**Determination of the biaxial strain in the (11-20) plane that gave Co3Cu (P-3m1) the wanted mean nearest-neighbour distance**

Calculations with PET-OMat-S in UPET 0.3.1 were run to find the biaxial strain in the (11-20) plane that brought the mean nearest-neighbour distance of Co3Cu (P-3m1) to 2.447 Å within 0.001 Å. Only the settings -1.5, -0.75, 0, +0.75 and +1.5 % were available for runs.

A first calculation at 0 % returned 2.459 Å. Because stretching a crystal usually moves its atoms apart, and because the value so far was too high, the search continued with -0.75 %. This run gave 2.448 Å. This was within the tolerance, and the search ended after two runs.